The lattice parameter c of HfO2 (Pnma) as a function of pressure

For HfO2 (Pnma) I wanted the pressure at which the lattice parameter c reaches 6.4926 Å, within 0.0020 Å. I searched for it with PBE calculations in Quantum ESPRESSO 7.5. Runs can be done at 0, 1.5, 3 and 4.5 GPa and at no other setting.

I began with a run at 4.5 GPa and got 6.4648 Å. At this point the result was too low. It is known that pressure usually shortens the lattice parameters, and that told me which side to search on. The next setting was 3 GPa, with a result of 6.4782 Å. The last two runs put the target at about 1.4 GPa on a straight line. At 1.5 GPa, the nearest available setting, I got 6.4928 Å. Since this lies within the tolerance, no further runs were needed. The search took three runs in total.